## Searching scandium vacancies for a target defect formation energy

Which of 11 scandium vacancies reaches a defect formation energy of -2.80 eV, to within 0.30 eV? Candidates are calculated in turn with MACE-MPA-0 in MACE 0.3.16. The table below lists the maximum shift of a host atom of every candidate, taken from earlier calculations.

```
candidate   crystal structure                                                                  defect  max. shift of a host atom (Å)
Sc5AlInN7                  Cm                              Sc vacancy (site 4 of 5), cell of 27 atoms                            0.2
ScAg                CsCl type                                            Sc vacancy, cell of 31 atoms                            0.1
Sc3Ga2InN6                 Cm                              Sc vacancy (site 2 of 3), cell of 23 atoms                            0.1
ScS                 rock salt                                            Sc vacancy, cell of 31 atoms                            0.0
Sc3AlGaN5                  Cm                              Sc vacancy (site 3 of 3), cell of 29 atoms                            0.3
YSc2GaN4                 Pmmm                                            Sc vacancy, cell of 31 atoms                            0.2
YSc2In2N5                  Cm                              Sc vacancy (site 2 of 2), cell of 29 atoms                            0.2
Y2Sc3InN6                C2/m                              Sc vacancy (site 1 of 2), cell of 23 atoms                            0.2
Y2ScAlN4                 R-3m                                            Sc vacancy, cell of 31 atoms                            0.2
Sc2SeC                    R3m                              Sc vacancy (7-fold site), cell of 27 atoms                            0.5
YSc                   WC type  Sc vacancy, −2.4% biaxial strain in the (0001) plane, cell of 35 atoms                            0.1
```

For scandium vacancies, earlier results link a larger maximum shift of a host atom with a higher defect formation energy in most cases, which indicates where to look next.

For the Sc vacancy in Sc3AlGaN5, the first candidate, the result is 7.16 eV.

The value is too high, which points to a smaller maximum shift of a host atom. The next candidate, the Sc vacancy in ScS at 0.0 Å, gives -2.67 eV.

This is the crystal that matches -2.80 eV, found after two runs.